Searching crystals of two elements for a given static permittivity

The task is to pick from 10 crystals of two elements the one whose static permittivity comes within 0.20 of 10.75. Calculations with PW91 in VASP 6.6.1 are run for one candidate at a time.

The minimum direct gap of every candidate is already known from earlier calculations, and the values are collected in the following table.

```
candidate     structure  minimum direct gap (eV)
CaCl2          fluorite                      4.9
CaCl2              Pnnm                      5.4
GaP         zinc blende                      1.6
BN             wurtzite                      8.3
AlN         zinc blende                      4.0
GaN         zinc blende                      1.6
AlN            wurtzite                      4.1
GaN            wurtzite                      1.7
Na2Te      antifluorite                      2.0
SiC         zinc blende                      4.6
```

For crystals of two elements, earlier results indicate that minimum direct gap and static permittivity mostly run against each other. A larger minimum direct gap tends to mean a smaller value of static permittivity, and we let this steer the search.

1. We start with CaCl2 (Pnnm), for which the calculation gives 7.17.
2. This is too low, so we turn to a crystal with a smaller minimum direct gap: GaP, whose minimum direct gap is 1.6 eV. It gives 12.92.
3. Since the result is too high, we choose AlN (zinc blende), whose minimum direct gap of 4.0 eV is larger. The calculation gives 8.54.
4. From a linear estimate through the last two results, the target should lie at a minimum direct gap near 2.8 eV. Of the candidates still open, Na2Te at 2.0 eV is nearest. It gives 7.75.
5. The step to Na2Te went against the rule of thumb and away from the target. The minimum direct gap alone does not settle the matter, so we go on. We are below the target and therefore move to a smaller minimum direct gap. For GaN (wurtzite), at 1.7 eV, we find 10.79.

This crystal is therefore the one we were looking for.